For SiGe2Sn (Cm), which strain along [100] under uniaxial stress brings the density to 4.720 g/cm³, give or take 0.006 g/cm³? We find out by running GFN1-xTB in tblite. Keep in mind that the runs are limited to -3, -1.5, 0, +1.5 and +3 %.

We start at 0 % and get 4.752 g/cm³.

We are too high at the moment. Recall that stretching a crystal usually lowers its density. Following that, we try +1.5 % next, which gives 4.721 g/cm³.

This is within the tolerance, and no further runs are needed.